The aim of this series of runs is to find the biaxial strain in the (001) plane at which the strain normal to the plane of Ga2AsCl (Pmn2_1) reaches -1.9 %, within 0.2 %. Each run is a PBEsol calculation in VASP 6.6.1. Because runs are possible only at -2, -1, +1 and +2 %, any setting outside this list lies beyond what the data set can address.

The first run, at -2 %, gives 2.0 %. The value so far was too high, and since a crystal that is stretched in a plane usually gets thinner across it, the search moved to -1 %, which gave 1.0 %. Drawing a straight line through the two most recent results puts the target at about +1.9 %. The closest setting that can be used is +2 %, which gives -2.0 %. The result falls within the tolerance around the target -1.9 %, which ended the search after three runs.

The table below lists every run described above in the order in which it was carried out.

\begin{tabular}{lr}
\hline
strain (\%) & normal strain (\%) \\
\hline
-2 & 2.0 \\
-1 & 1.0 \\
2 & -2.0 \\
\hline
\end{tabular}